### Candidates from crystals of space group I4/m with a target density

One candidate at a time, the density of 12 crystals of space group I4/m is calculated with PBE in VASP until one comes to 2.89 g/cm³, within 0.30 g/cm³. Known values of mean atomic mass for the candidates:

```
candidate  mean atomic mass (u)
ScAl4                      30.6
Hf5H2                     127.8
Ni4Cu                      59.7
Sb2Se5                     91.2
KRu4                       88.7
HfS4                       61.3
Ge4Sn                      81.8
La2NbO5                    56.3
RhIr4                     174.4
ScAs4                      68.9
ZnBe2Te5                   90.2
SnP4                       48.5
```

Earlier results for crystals of space group I4/m show that those with a higher mean atomic mass mostly have a higher density. This guides the choice.

Run 1 is ZnBe2Te5. Its density is 5.90 g/cm³. Since the value is above the target, a candidate with a lower mean atomic mass follows: HfS4, at 61.3 u. Result: 6.08 g/cm³. The result for HfS4 moved away from the target, against the rule of thumb. Mean atomic mass alone does not decide the outcome. The search continues. Since the value is above the target, a candidate with a lower mean atomic mass follows: ScAl4, at 30.6 u. Result: 2.87 g/cm³. The target value 2.89 g/cm³ is met by this crystal, and the search stops.